The aim is to find, among 13 crystals that contain boron, one with a mean nearest-neighbour distance of 1.65 Å (tolerance 0.02 Å). Each candidate is calculated in turn with r2SCAN+D3(BJ) in VASP.

Listed below is the mean atomic mass of each candidate, already known:

| candidate | structure | mean atomic mass (u) |
|---|---|---|
| AlB4P2N3 | Cm | 17.4 |
| BSbAsP | R3m | 59.6 |
| Al3B5N8 | Amm2 | 15.4 |
| AlB3N4 | Pmm2 | 14.4 |
| AlB5PN5 | P3m1 | 15.2 |
| Al2InB3N6 | P-6m2 | 23.8 |
| AlB7As8 | Fmm2 | 43.9 |
| InB3PN3 | Pmm2 | 27.5 |
| InBPN | P-6m2 | 42.7 |
| GaB3AsN3 | Pmm2 | 27.4 |
| AlB2Sb3 | P-3m1 | 69.0 |
| ScB2N3 | R32 | 18.1 |
| Al3B3SbN5 | Cm | 25.4 |

Earlier results for crystals that contain boron show that those with a higher mean atomic mass mostly have a larger mean nearest-neighbour distance, which guides the choice.

We start with ScB2N3, which gives 1.55 Å. Below the target, hence Al3B3SbN5 next, whose mean atomic mass of 25.4 u is higher. Result: 1.64 Å. The result is within tolerance, so this is the crystal sought, and the search ends after two runs.